Screening of films with (010) faces that contain sulfur for a chosen ionisation energy

Using GPAW 26.7.0 with PBEsol, the ionisation energy was computed candidate by candidate to find which of 8 films with (010) faces that contain sulfur comes to 4.93 eV within 0.05 eV. The band gap of each candidate, known from earlier calculations, is listed in the following table.

| candidate | crystal structure | film | band gap (eV) |
|---|---|---|---|
| Zn2SeS(010) | Cm | 3.9 Å | 2.9 |
| Ag2GeS3(010) | Cmc2_1 | 3.5 Å | 1.4 |
| PdSeS(010) | P2_1/c | 5.8 Å | 0.5 |
| ZrHfS4(010) | P2_1/c | 6.3 Å | 2.2 |
| Ge4TeSeS2(010) | Cm | 4.0 Å | 0.9 |
| Ge4Te2SeS(010) | Cm | 4.0 Å | 0.6 |
| ZnSiS3(010) | Cc | 11.1 Å | 1.7 |
| InBiS3(010) | P2_1/m | 5.8 Å | 1.1 |

The choice of candidates was guided by earlier results for films with (010) faces that contain sulfur, in which those with a larger band gap mostly show a higher ionisation energy. The first candidate is Zn2SeS(010), with a calculated ionisation energy of 6.15 eV. The value lies above the target. The search therefore moves to Ag2GeS3(010), whose band gap of 1.4 eV is smaller, and obtains 5.33 eV. Next, Ge4Te2SeS(010) is chosen, since its band gap of 0.6 eV lies nearest to 0.7 eV, where a straight line through the last two results meets the target. It gives 4.59 eV. From a straight line through the two most recent results, the target corresponds to a band gap of roughly 1.0 eV. The nearest remaining candidate, Ge4TeSeS2(010) (0.9 eV), gives 4.93 eV. The search thus ends with this crystal, which meets the target within the tolerance.